At which pressure does the volume per atom of K5LiSe3 (P-62m) come to 36.6 Å³, within 0.3 Å³? This is answered with calculations in VASP 6.6.1, using PBE. The available settings are limited to 0, 1, 2 and 3 GPa.

A first calculation at 3 GPa yields 30.4 Å³. The current value is too low. From physics, pressure lowers the volume per atom. The search therefore moves to 1 GPa. This run gives 33.9 Å³.

The last two runs define a straight line. That line meets the target at about −0.5 GPa. The next run is at the nearest available setting, 0 GPa, and gives 36.5 Å³. This is within the tolerance of the target. The search stops here.